Which biaxial strain in the (10-10) plane gives LuYAl2O6 (P-3m1) the wanted minimum direct gap

At which biaxial strain in the (10-10) plane does LuYAl2O6 (P-3m1) have a minimum direct gap of 3.865 eV, within 0.008 eV? The calculations below, done with AM05 in VASP 6.6.1, answer this. Before these calculations, the structures were relaxed with PBE, a different method. We can only run the calculations at -0.8, 0, +0.8 and +1.6 %.

Run one, at 0 %: 3.822 eV. The value lies below the target. To learn which way to go, a second run was made at +1.6 %, giving 3.717 eV. The linear estimate from the last two runs is about −0.66 %. The closest setting available is −0.8 %, giving 3.868 eV. This meets the target of 3.865 eV within the tolerance, and the search stops after three runs.